# Strain along [11-20] under uniaxial stress as a means to set the uniaxial stress of ScAlGa2O6 (R3)

PBE calculations with VASP 6.6.1 locate the strain along [11-20] under uniaxial stress giving ScAlGa2O6 (R3) a uniaxial stress of 1.03 GPa (tolerance 0.20 GPa). Calculations are available only at -1, -0.5, +0.5 and +1 %.

We begin at -0.5 % and obtain -1.45 GPa. The value is too low. Since more stretching needs more tensile stress, the next setting is +1 %, which gives 2.29 GPa.

From a straight line through the last two points, the target lies near +0.49 %. The run at +0.5 %, closest to it, yields 1.05 GPa. With this result within tolerance, the search for 1.03 GPa ends.